To establish the biaxial strain in the (0001) plane that gives WN (WC type) a density of 15.97 g/cm³ (tolerance 0.04 g/cm³), a series of PBEsol calculations was performed with VASP 6.6.1. Runs are available at 0, +1, +2 and +3 % and at no other settings.

The first run was performed at +2 % and gave 15.87 g/cm³.
The value obtained so far was too low. Since stretching a crystal usually lowers its density, the next run used +1 %, which gave 16.06 g/cm³.
Although the target of 15.97 g/cm³ is bracketed by the results for +1 % and +2 %, two neighbouring settings, neither lies within the tolerance, so the search stops without a match. The closest result is 16.06 g/cm³, obtained with +1 %. Interpolating linearly, the target would be reached at roughly +1.5 %.